HfSn2S6 (C2/m): the pressure is sought at which the lattice parameter a equals 13.195 Å within 0.040 Å. Runs use rev-vdW-DF2 in CP2K 2026.2. The available settings are limited to 0, 1.5, 3, 4.5 and 6 GPa.

Starting at 1.5 GPa, the calculation gives 12.876 Å.

The last result was too low. Given that pressure usually shortens the lattice parameters, 0 GPa is chosen next. It yields 13.181 Å. This meets the target of 13.195 Å within tolerance, so no further runs are needed.